Tuning the mean nearest-neighbour distance of Nb2WMoS8 (single layer) through the biaxial strain in its plane

The question was which biaxial strain in its plane brings the mean nearest-neighbour distance of Nb2WMoS8 (single layer) to 2.4349 Å, give or take 0.0007 Å. I answered it with PET-OMat-S runs in UPET 0.3.1. Keep in mind that the settings are limited to -1, -0.5, 0, +0.5 and +1 %.

I started at 0 %. That gave 2.4369 Å. So far the value is too high. Since stretching a crystal usually moves its atoms apart, the next setting should be −0.5 %. It gives 2.4334 Å. No setting hits the target. −0.5 % and 0 % sit next to each other, and 2.4349 Å falls between their results. Neither is close enough. The best is −0.5 % at 2.4334 Å. Linear interpolation puts the target at about −0.29 %.